Among 14 crystals of space group P1, the workflow seeks one with a formation energy within 0.08 eV/atom of -0.71 eV/atom, calculating the formation energy with SevenNet-l3i5 in SevenNet for one candidate at a time. Earlier calculations give the mean nearest-neighbour distance of each candidate:

```
candidate,mean nearest-neighbour distance (Å)
ZnCu2GeTeSe3,2.453
Si16Ge3C,2.264
AlAgTeS,2.455
Si3GeN4O2,1.690
Ni4SbAsP2S4,2.262
Li4AlGa3O8,1.874
Mg2Zn2Si4P5N3,2.015
Al2GaInSbN3,2.002
Al3Ga5Te2Se2S4,2.379
YAl6GaO12,1.825
Mg2Zn2Si4P3N5,1.942
SiGe3N4O2,1.744
Mg4Si2GeSnO12,1.785
Al3GaPb2O8,1.857
```

In earlier results on crystals of space group P1, mean nearest-neighbour distances and formation energies mostly rise together, a larger mean nearest-neighbour distance going with a higher formation energy. The search relies on this.

Mg4Si2GeSnO12 comes first and gives -2.38 eV/atom. The result lies below the target, so the search moves to a larger mean nearest-neighbour distance. Ni4SbAsP2S4, at 2.262 Å, gives -0.34 eV/atom. The result lies above the target, so the search moves to a smaller mean nearest-neighbour distance. Mg2Zn2Si4P5N3, at 2.015 Å, gives -0.50 eV/atom. Next, with a smaller mean nearest-neighbour distance: Mg2Zn2Si4P3N5 (1.942 Å), giving -0.66 eV/atom. Mg2Zn2Si4P3N5 gives -0.66 eV/atom, which meets the target of -0.71 eV/atom. The search took four runs.